**WSiGe (C2/m): setting the strain normal to the plane by varying the biaxial strain in the (010) plane**

At which biaxial strain in the (010) plane does the strain normal to the plane of WSiGe (C2/m) come to -1.4 %, within 0.1 %? This was determined from PET-OMAD-S calculations in UPET 0.3.1. The available settings are limited to -2.4, -1.2, +1.2 and +2.4 %.

At +1.2 %, a value of -0.7 % is obtained. The value so far is too high. Since a crystal that is stretched in a plane usually gets thinner across it, the next run uses +2.4 %, which gives -1.4 %. This falls within the tolerance, so the search is complete after two runs.